# Thickness of a film with (100) faces as a means of adjusting the electron affinity of HfO2 (P4_2/nmc)

We searched for the thickness of a film with (100) faces at which the electron affinity of HfO2 (P4_2/nmc) equals 1.907 eV to within 0.005 eV. All runs used PBE as implemented in Quantum ESPRESSO 7.5. Runs can be performed at 5.4, 7.2, 9 and 10.8 Å, and at no other setting.

The initial run at 9 Å resulted in 1.920 eV. The result exceeded the target. A second run at 10.8 Å was needed to see which way to move, and it gave 1.907 eV. This meets the tolerance. In total, the search required two runs.